Dependence of the minimum direct gap of PbTiO3 (P4mm) on biaxial strain in the (001) plane

The aim is to find the biaxial strain in the (001) plane at which the minimum direct gap of PbTiO3 (P4mm) reaches 2.65 eV, within 0.02 eV. This is determined with PBE+U calculations in SIESTA 5.4.2. Before the calculations, the structures were relaxed using PBE. Runs are available at -2, -1, 0, +1 and +2 % and at no intermediate or further settings.

A first run at 0 % results in 2.81 eV.

The result is too high. A second run at -2 % is needed to see the direction of the change and gives 2.66 eV.

This meets the target within the tolerance. The search stops here, with two runs made in total.